The aim is to find, among 10 crystals of space group P-42m, one with a band gap of 3.378 eV ± 0.100 eV. Candidates are calculated one by one with LAK in VASP. The geometries used here come from a prior PBEsol relaxation. The mean atomic mass of each candidate is already known. It is listed below.

| candidate | mean atomic mass (u) |
|---|---|
| YAl2GaN4 | 33.58 |
| ScAl2GaN4 | 28.08 |
| YAlGa2N4 | 38.92 |
| Tl5CuSe8 | 122.66 |
| Ga5CuSe8 | 74.57 |
| MgCd2Cu3P4 | 56.37 |
| LaScAl4Bi2O12 | 45.09 |
| ScAlGa2N4 | 33.43 |
| AlGa2AsN4 | 37.17 |
| In5CuSe8 | 90.67 |

For crystals of space group P-42m, a higher mean atomic mass mostly goes with a smaller band gap. The choice of candidate follows this.

1. The search begins with Tl5CuSe8. The calculated band gap is 0.000 eV.
2. Too low. Next is MgCd2Cu3P4, whose mean atomic mass is lower at 56.37 u. The result is 0.000 eV.
3. To bring the value up, a crystal with a lower mean atomic mass is chosen. This is ScAl2GaN4 (28.08 u), which gives 3.888 eV.
4. A straight line through the last two results puts the target at a mean atomic mass of about 31.79 u. Of those left, ScAlGa2N4 is nearest, with 33.43 u. It gives 3.398 eV.

This meets the target of 3.378 eV. The search ends here.